The biaxial strain in the (0001) plane at which the density of InSb (wurtzite) reaches 5.65 g/cm³ within 0.01 g/cm³ is sought. It is determined by MACE-MPA-0+D3(BJ) calculations with MACE 0.3.16. The settings available for runs are limited to -1.6, -0.8, 0, +0.8 and +1.6 %.

A first run is made at +0.8 %, giving 5.60 g/cm³. It is known that stretching a crystal usually lowers its density. With the current value too low, 0 % was therefore chosen next, and 5.66 g/cm³ was obtained. Since the target is reached within the tolerance, the search is complete.